At which biaxial strain in its plane does the ionisation energy of SnS2 (single layer) reach 7.307 eV, within 0.009 eV? Calculations with r2SCAN in VASP answer this. The choice is limited to 0, +1, +2 and +3 %, since these are the only settings at which runs can be made.

The search starts at 0 %, with a result of 7.119 eV. The search began at the edge of the available settings, where the result came out too low. This leaves one direction open, and the run with +2 % gives 7.257 eV. Drawing a straight line through the two latest points puts the target at roughly +2.7 %. At +3 %, the nearest available setting, the result is 7.307 eV. The target, 7.307 eV, is reached within the tolerance, so the search ends.

The runs described so far are gathered below, listed in the order in which they were performed.

| strain (%) | ionisation energy (eV) |
|---|---|
| 0 | 7.119 |
| 2 | 7.257 |
| 3 | 7.307 |